Finding the biaxial strain in the (10-10) plane at which Si3Ge7 (R3m) reached a chosen volume per atom

I wanted to know at which biaxial strain in the (10-10) plane the volume per atom of Si3Ge7 (R3m) would come to 21.558 Å³, within 0.050 Å³. This was worked out with Tersoff calculations in LAMMPS 22 Jul 2025. The only settings at which runs could be carried out were -1.6, -0.8, 0, +0.8 and +1.6 %.

At 0 %, the first calculation gave 21.805 Å³. At this point the value was too high. From physics, stretching a crystal usually gives it more volume. Following this, −0.8 % was run next and gave 21.547 Å³. This met the target of 21.558 Å³ within the tolerance, so the search was complete.